The task is to find the strain along [100] under uniaxial stress that puts the mean nearest-neighbour distance of SrRu2As2 (I4/mmm) at 2.5752 Å, with a tolerance of 0.0009 Å. We calculate with LDA, using SIESTA. The available settings are -3, -2, -1 and 0 %. There are no runs at any other setting.

First run, at 0 %: 2.5930 Å. The value so far is too high. Since stretching a crystal usually moves its atoms apart, the next setting to try is -1 %, on the side that this points to. It gives 2.5861 Å.

Draw a straight line through the last two points: it hits the target near -2.6 %. We take -3 %, the closest setting, and get 2.5751 Å. That meets the target of 2.5752 Å within the tolerance, which ends the search.